**Which strain along [0001] under uniaxial stress gives Li4Mg2SnPb (R-3m) the wanted uniaxial stress**

For Li4Mg2SnPb (R-3m), we vary the strain along [0001] under uniaxial stress and calculate the uniaxial stress with r2SCAN in VASP until it meets -1.801 GPa, within 0.300 GPa. For this question, the workflow performs runs at -3, -1.5, +1.5 and +3 % and at no intermediate setting.

A first run at +1.5 % returns 1.412 GPa. Because more stretching needs more tensile stress, a result that is too high points to -1.5 % as the next setting. That run gives -1.602 GPa. This lies within the tolerance of the target, so the search ends here.